This page records a search for the biaxial strain in the (0001) plane that gives AlGaBAs3 (P3m1) a volume per atom of 19.757 Å³, within 0.030 Å³. All runs were made with SevenNet-0 in SevenNet 0.13.0. The runs are restricted to -0.8, 0, +0.8 and +1.6 %.

The search is started at 0 %, where 19.995 Å³ results. It is known that stretching a crystal usually gives it more volume. With the current value too high, the search was therefore moved to -0.8 %, which gave 19.770 Å³. With this, the target of 19.757 Å³ is met within the tolerance, and the search is ended.